To find the biaxial strain in the (0001) plane at which BeTe (wurtzite) has an in-plane stress of 1.11 GPa (within 0.20 GPa), I ran PBE calculations in Quantum ESPRESSO. The set of possible settings is fixed: -1.5, -0.75, +0.75 and +1.5 %.

I started at +1.5 %, which gives 1.99 GPa.

So far the value is too high. The next setting follows from the fact that more stretching needs more tensile stress, which points to +0.75 %. Its result is 1.03 GPa.

The value is acceptably close to 1.11 GPa, so no further runs are needed.

Interpolated, the exact target of 1.11 GPa corresponds to about +0.812 %.